Here the aim is to find, among 12 point defects in crystals that contain nitrogen, one with a substitution energy of 4.0 eV, within 0.2 eV. The calculations use SevenNet-0 in SevenNet 0.13.0 and cover one candidate at a time.

The following table collects known values. It lists the change in volume per atom of each candidate, as found in earlier calculations.

| candidate | crystal structure | defect | change in volume (%) |
|---|---|---|---|
| YInN2 | Imm2 | Cd-doped, cell of 32 atoms | -0.77 |
| AlGaIn2N4 | P3m1 | Cd-doped, cell of 32 atoms | 3.29 |
| HfTi2N3 | P-3m1 | O-doped, cell of 24 atoms | -0.05 |
| Nb2CN | P-3m1 | Ta-doped, +2% biaxial strain in the (0001) plane, cell of 36 atoms | -0.03 |
| TaMoN2 | P-3m1 | Sn-doped, cell of 36 atoms | 1.35 |
| Si3Ge3N8 | P-6 | Al-doped, cell of 28 atoms | 0.31 |
| AlGa2N3 | I-4m2 | Si-doped, cell of 30 atoms | 0.34 |
| Sc3Al2N5 | R-3m | Ga-doped, cell of 40 atoms | 0.51 |
| YSc2N3 | P-3m1 | C-doped, cell of 24 atoms | 0.94 |
| TaWN2 | Pmm2 | Ti-doped, cell of 32 atoms | -0.79 |
| YSc4N5 | R-3m | O-doped, cell of 30 atoms | -0.30 |
| Si3N4 | P6_3/m | S-doped, cell of 42 atoms | 3.09 |

Among point defects in crystals that contain nitrogen, the change in volume per atom and the substitution energy mostly rise together. So a larger change in volume per atom points to a higher substitution energy. This guides the next choice.

1. The search begins with Al-doped Si3Ge3N8, which gives -1.5 eV.
2. The result is too low. The next candidate is Cd-doped AlGaIn2N4, with a larger change in volume per atom of 3.29 %. It gives 4.0 eV.

This crystal is the one sought. The search took two runs.